Selecting a crystal by volume per atom from a set of crystals that contain chlorine

Using PBEsol calculations in the unnamed code, one crystal at a time, we look among 15 crystals that contain chlorine for a volume per atom of 26.34 Å³, within 0.50 Å³.

For each candidate we already know the mean atomic mass, as shown in the following table.

| candidate | structure | mean atomic mass (u) |
|---|---|---|
| Mg2PCl | R-3m | 28.76 |
| Cs2BrCl6F | Fm-3m | 57.74 |
| CuCl | zinc blende | 49.50 |
| LaTeCl | P4/nmm | 100.65 |
| HCl | I4/mmm | 18.23 |
| NaCl | P6_3/mmc | 29.22 |
| SrCl2 | fluorite | 52.84 |
| NaCl | zinc blende | 29.22 |
| BeCl | P4/nmm | 22.23 |
| K2SnCl6 | Fm-3m | 45.51 |
| Mg2NCl | R-3m | 24.52 |
| NaCl | CsCl type | 29.22 |
| Rb2SnCl6 | Fm-3m | 55.82 |
| LuCl3 | R-3c | 70.33 |
| CsCdCl3 | cubic perovskite | 70.33 |

Earlier results for crystals that contain chlorine show that those with a higher mean atomic mass mostly have a larger volume per atom, and we use this to guide the choice among the candidates.

1. First we calculate BeCl and obtain a volume per atom of 16.15 Å³.
2. Since the result is too low, we choose LuCl3, whose mean atomic mass of 70.33 u is higher. The calculation gives 26.37 Å³.

We have therefore found the crystal we were looking for, after two runs in total.